Adjusting pressure to set the volume per atom of Sr (hcp)

The question is at which pressure the volume per atom of Sr (hcp) equals 46.44 Å³, to within 1.00 Å³. It is answered by PBEsol calculations carried out in the unnamed plane-wave code. Runs are available only at the following settings: -2, -1, 0, 0.3, 0.7, 1.5, 3, 5, 7.5 and 10 GPa.

The initial calculation at 0 GPa yields 52.34 Å³. The current result is too high. It is known that pressure lowers the volume per atom. Accordingly, 3 GPa is chosen next. Result: 43.34 Å³. The last two results, joined by a straight line, put the target near 1.97 GPa. The run is made at 1.5 GPa, the closest available setting, and gives 47.04 Å³. The result agrees with the target of 46.44 Å³ within the tolerance. The search is complete after three runs.